This memo reports a search for the biaxial strain in the (001) plane at which Al2GaBP4 (Pm) has a volume per atom of 19.225 Å³, to within 0.040 Å³. All runs use GFN1-xTB in tblite 0.8.0. Only the following settings can be checked: -2, -1, 0, +1 and +2 %.

A first calculation at −1 % returns 19.019 Å³. At this stage the value is too low. Given that stretching a crystal usually gives it more volume, 0 % is the setting to try. It returns 19.218 Å³. That is within tolerance of the target, so the search stops here.